## Finding the pressure that gives HfPtSe4 (P2/m) the right lattice parameter b

This search looks for the pressure that brings the lattice parameter b of HfPtSe4 (P2/m) to 3.7184 Å, to within 0.0040 Å, using PBE+D3(BJ) in VASP 6.6.1. Because runs can only be performed at 0, 2, 4, 6 and 8 GPa, the question comes down to choosing among these settings.

To begin with, a run at 0 GPa gives 3.7410 Å.
It is known that pressure usually shortens the lattice parameters. Since the value found so far is too high, the search shifts accordingly to 2 GPa, where the result is 3.7206 Å.
This is within the tolerance of the target value, so no further runs are needed.